At which biaxial strain in its plane does the band gap of Hf4TiSe10 (single layer) reach 0.474 eV, within 0.010 eV? Calculations with r2SCAN in VASP 6.6.1 can answer this. Runs were possible at a fixed set of settings only. These were -1, 0, +1 and +2 %.

The first run is at +2 %. It gives 0.628 eV. A value that is too high at an end of the range leaves just one direction to go. So the search moves to +1 %. This run gives 0.556 eV. A linear estimate from the last two results points to about -0.1 %. We run the closest setting, 0 %, and get 0.475 eV. That is within the tolerance, and the search ends.